## The pressure required for a prescribed density in InCu2Ag (F-43m)

The aim is to find the pressure at which the density of InCu2Ag (F-43m) equals 9.66 g/cm³ to within 0.03 g/cm³. I use PET-MAD-S 1.6 calculations carried out with UPET 0.3.1. Only the settings 0, 2, 4, 6 and 8 GPa could be computed, so the answer has to be chosen from among them.

At 2 GPa, the first calculation yields 9.59 g/cm³. At this point my result was too low. It is known that pressure raises the density, so the next setting I chose was 4 GPa, and it yielded 9.75 g/cm³. No setting met the target. The target of 9.66 g/cm³ lies between the results for 2 GPa and 4 GPa, which are neighbouring settings, but neither result is within the tolerance. The closest is 2 GPa, with 9.59 g/cm³. A linear interpolation between the two suggests the target would be reached at about 2.9 GPa.